### Search over biaxial strain in the (001) plane for the target in-plane stress of Ga2InB2P5 (I-4m2)

The goal is the biaxial strain in the (001) plane that brings the in-plane stress of Ga2InB2P5 (I-4m2) to -1.40 GPa, with a tolerance of 0.20 GPa. The runs use PBEsol in Quantum ESPRESSO. Only the settings -1, -0.5, +0.5 and +1 % are available for runs.

The search begins at +0.5 %, with a result of 0.96 GPa. Because more stretching needs more tensile stress, a result that is too high points to -1 % as the next setting. That run gives -1.91 GPa. The last two runs, joined by a straight line, point to roughly -0.73 %. At -0.5 %, the nearest available setting, the result is -0.95 GPa. Both neighbouring settings, -1 % and -0.5 %, miss the tolerance, although their results lie on either side of the target of -1.40 GPa. Of the two, -0.5 % is closer, with -0.95 GPa. A linear estimate puts the target at about -0.73 %.

The following table collects every run from this report in the order of execution.

| strain (%) | in-plane stress (GPa) |
|---|---|
| 0.5 | 0.96 |
| -1 | -1.91 |
| -0.5 | -0.95 |